Choosing the pressure that gives Ti3SbO2 (P-3m1) a wanted density

At which pressure does the density of Ti3SbO2 (P-3m1) come to 6.343 g/cm³, within 0.020 g/cm³? This is answered with calculations in VASP 6.6.1, using SOGGA11. We can run calculations at the following settings only: 0, 3, 6, 9 and 12 GPa.

At 6 GPa, the first run gives 6.439 g/cm³.

The current value is too high. From physics, pressure raises the density. The search therefore moves to 0 GPa. This run gives 6.213 g/cm³.

Drawing a straight line through the last two results gives about 3.5 GPa for the target. The nearest setting available is 3 GPa. It yields 6.330 g/cm³.

This value is close enough to 6.343 g/cm³. The search ends after three runs.